This memo sets out a search among 12 magnesium-doped crystals that contain sulfur for a change in volume per atom of -0.7 % within 0.1 %, calculating one candidate at a time with PBEsol in VASP.

Values of distance to the site's neighbours from earlier calculations are available for all candidates and are given here.

```
candidate  crystal structure                      defect  mean distance to neighbours (Å)
Cu2ZnSnS4                I-4  Mg-doped, cell of 32 atoms                             2.43
Cd2SeS                  P3m1  Mg-doped, cell of 36 atoms                             2.51
CdS              zinc blende  Mg-doped, cell of 32 atoms                             2.45
Al2Hg3S6                  R3  Mg-doped, cell of 33 atoms                             2.47
Zn3Cd2S5                 R3m  Mg-doped, cell of 30 atoms                             2.45
Sc2S3                   Fddd  Mg-doped, cell of 40 atoms                             2.58
Ni3Pb2S2                R-3m  Mg-doped, cell of 28 atoms                             2.35
ZnS                   P6_3mc  Mg-doped, cell of 36 atoms                             2.42
K2SnAs2S6                P-3  Mg-doped, cell of 33 atoms                             2.52
Zn5Cd3S8                P3m1  Mg-doped, cell of 48 atoms                             2.45
Co3S4                  Fd-3m  Mg-doped, cell of 28 atoms                             2.44
Zn4SeS3                P-43m  Mg-doped, cell of 32 atoms                             2.45
```

For magnesium-doped crystals that contain sulfur, previous results indicate that the change in volume per atom is mostly smaller where the distance to the site's neighbours is larger. The choice of the next candidate follows this trend.

Mg-doped Ni3Pb2S2 was calculated first and gives 2.4 %. Being too high, this points towards a larger distance to the site's neighbours. The candidate Mg-doped CdS, with a distance to the site's neighbours of 2.45 Å, gives -0.6 %. This is the crystal sought, and the search ends after two runs.